To find a crystal with a band gap of 2.98 eV, within 0.10 eV, among 17 crystals of three elements, the candidates are calculated successively with HSE06+D3(BJ) in VASP 6.6.1. Prior to these calculations, all structures were relaxed with PBE. The following table lists the candidates together with their known mean atomic mass.

| candidate | structure | mean atomic mass (u) |
|---|---|---|
| GdInN2 | R-3m | 75.02 |
| Cd6Se5S | P3m1 | 91.78 |
| ZnGeN2 | Pna2_1 | 41.51 |
| Si4SnC5 | R3m | 29.11 |
| AlIn5As6 | P3m1 | 87.55 |
| LaBO3 | P2_1/m | 39.54 |
| CaCuF3 | P2/m | 32.12 |
| Hg2GeSe4 | I-4 | 112.81 |
| CaMgH4 | P2_1/m | 11.40 |
| Al2AsP | R3m | 39.96 |
| Al2GaSb3 | P3m1 | 81.49 |
| Cs6Br4O | R-3c | 103.01 |
| AlIn5Sb6 | P3m1 | 110.97 |
| In3As2P | P3m1 | 87.55 |
| GaIn5N6 | Cm | 60.66 |
| ZnGeN2 | R3m | 41.51 |
| Al5As2P3 | I-4m2 | 37.77 |

For crystals of three elements, earlier results suggest that a higher mean atomic mass usually accompanies a smaller band gap, and the candidates are chosen with this in mind.

The first calculation, for CaCuF3, gives a band gap of 3.88 eV. Since the value exceeds the target, the next candidate should have a higher mean atomic mass. The choice falls on ZnGeN2 (Pna2_1) (41.51 u), which gives 2.95 eV. This crystal thus satisfies the criterion, and the search ends here.